# Selecting from crystals that contain barium by their elastic constant C11

The aim is to find, among 12 crystals that contain barium, a crystal whose elastic constant C11 is 53.5 GPa within 9.0 GPa. We calculate one candidate after another, using PET-OMAD-S in UPET.

The table below gives the volume per atom for each candidate, as obtained in earlier calculations.

| candidate | structure | volume per atom (Å³) |
|---|---|---|
| Ba2ZrTiSe6 | P-3m1 | 26.089 |
| BaSiF6 | R-3m | 13.033 |
| BaHf2W2S6 | P4/mmm | 19.636 |
| BaSrPI | R3m | 36.019 |
| BaSi2 | CdI2 type | 24.576 |
| Ba3Sc2S6 | I4/mmm | 26.784 |
| BaGaCuP2 | I-4m2 | 19.772 |
| Ba2ScVN4 | P4mm | 15.863 |
| Ba3Ge2 | P4_32_12 | 32.887 |
| Ba2TaInO6 | P4/mmm | 14.299 |
| Ba2LaSbS6 | Fm-3m | 27.206 |
| BaMg2Sb2 | P-3m1 | 31.593 |

Among crystals that contain barium, a larger volume per atom has mostly gone together with a lower elastic constant C11 in earlier results. This helps us decide which candidate to try.

1. Our first choice is Ba2ZrTiSe6. Its elastic constant C11 is 76.0 GPa.
2. The result is above the target, so we pick a crystal with a larger volume per atom. Ba2LaSbS6, at 27.206 Å³, gives 116.1 GPa.
3. The result for Ba2LaSbS6 moved away from the target, against the rule of thumb, so the volume per atom is not all that counts. We carry on with the search. To bring the result down, we choose BaMg2Sb2, whose volume per atom is larger at 31.593 Å³. The calculation gives 68.5 GPa.
4. From the last two results, a straight line reaches the target at a volume per atom of about 32.975 Å³. We take Ba3Ge2 (32.887 Å³), the nearest remaining candidate, and get 50.0 GPa.

So this is the crystal in question, and no further candidates need to be checked.